## Finding the strain along [0001] under uniaxial stress that gives CrAgS2 (R3m) a set band gap

The question is which strain along [0001] under uniaxial stress brings the band gap of CrAgS2 (R3m) to 1.05 eV, within 0.01 eV. Each run uses r2SCAN+rVV10 in VASP. All crystal structures had first been relaxed with r2SCAN. Runs can be made at -2, -1, 0, +1 and +2 % and at no other settings.

Run one: −2 %, with 1.15 eV.

The first run used the extreme setting and gave a value that is too high, so only settings on one side remain. The next is −1 %, which gives 1.14 eV.

The step helped but fell short. A run further on, at 0 %, yields 1.12 eV.

Going further in the same direction, to +1 %, gives 1.09 eV.

The last two runs, joined by a straight line, point to about +2.3 %. +2 % is the closest available and gives 1.05 eV.

The result lies within tolerance, and the search is complete after five runs.